Among 10 crystals of space group Pmc2_1 that contain germanium, we look for a density of states near the Fermi level of 0.330 states/eV per atom, give or take 0.020 states/eV per atom. The candidates are calculated one after another using PBEsol in Quantum ESPRESSO 7.5. Below, each candidate is listed with its mean atomic mass, which we already know.

| candidate | mean atomic mass (u) |
|---|---|
| CoNiGe2 | 65.72 |
| PdPtSiGe | 100.55 |
| PdIrGe2 | 110.97 |
| Pt2SiGe | 122.72 |
| V2SiGe | 50.65 |
| CoPtSiGe | 88.68 |
| Ti2SiGe | 49.11 |
| Ru2SiGe | 75.71 |
| NiIrSiGe | 87.91 |
| PdRuGe2 | 88.19 |

In earlier results for crystals of space group Pmc2_1 that contain germanium, mean atomic mass and density of states near the Fermi level mostly move in opposite directions: a higher mean atomic mass tends to mean a lower density of states near the Fermi level.

The first candidate is Ru2SiGe, with a density of states near the Fermi level of 0.708 states/eV per atom. That is too high, so the next candidate should have a higher mean atomic mass: PdIrGe2, with 110.97 u. It gives 0.186 states/eV per atom. A straight line through the last two results puts the target at a mean atomic mass of about 101.24 u. Of the crystals left, PdPtSiGe comes nearest, at 100.55 u, and gives 0.262 states/eV per atom. A linear estimate from the last two results points to a mean atomic mass near 91.23 u. Among those left, CoPtSiGe is closest with 88.68 u, and its result is 0.230 states/eV per atom. Against expectation, CoPtSiGe ends up further from the target. The mean atomic mass is only part of the picture, and the search continues. With the result below the target, the next choice is NiIrSiGe, which has a lower mean atomic mass of 87.91 u. Its result is 0.320 states/eV per atom. That meets the target of 0.330 states/eV per atom, and this crystal is the one we were after.